Crystals of three elements: screening by minimum direct gap

Which of these 10 crystals of three elements reaches a minimum direct gap of 3.361 eV within 0.100 eV? Running them in turn with PBE0@PBE in GPAW. Crystal structures: relaxed with PBEsol first. The values here were calculated on those.

Table of candidates with their known mean atomic mass:

\begin{tabular}{lrr}
\hline
candidate & structure & mean atomic mass (u) \\
\hline
BaGa2As2 & P2\_1/c & 85.32 \\
NaAgO & I4/mmm & 48.95 \\
MgZnSe2 & P6\_3mc & 61.91 \\
Zn3N2O8 & P2\_1/c & 27.09 \\
Zn3HgS4 & Pm & 65.62 \\
BaSiO3 & Amm2 & 42.68 \\
NaBiF6 & R-3 & 43.24 \\
GaAlAs2 & P-4m2 & 61.64 \\
RbNbO3 & cubic perovskite & 45.27 \\
MgCdTe2 & P3m1 & 97.98 \\
\hline
\end{tabular}

For crystals of three elements, a higher mean atomic mass mostly goes with a smaller minimum direct gap. That is from earlier results. We use it to pick the next candidate.

Run 1 is BaGa2As2. Its minimum direct gap comes out at 2.535 eV.

This is below the target, so a crystal with a lower mean atomic mass is next: Zn3HgS4, with 65.62 u. It gives 2.978 eV.

Linear estimate for mean atomic mass: 48.59 u. NaAgO is closest among those left, with 48.95 u. Value 3.312 eV.

That matches the target of 3.361 eV. This is the crystal we looked for.